Search over thickness of a hydrogen-capped film with (110) faces for a target minimum direct gap of SiC (zinc blende)

The aim is a minimum direct gap of 2.32 eV for SiC (zinc blende), within 0.03 eV, and the thickness of a hydrogen-capped film with (110) faces needed for it is determined by calculation (PBEsol, GPAW). Only the settings 6.2, 7.7, 9.2 and 10.8 Å are available for the runs.

A first run was made at 7.7 Å, giving 2.07 eV. The result is too low. Since one run does not show which way to go, a second run was made at 6.2 Å, giving 2.33 eV. A value of 2.33 eV, obtained at 6.2 Å, meets the target of 2.32 eV, so no further runs were needed after two runs.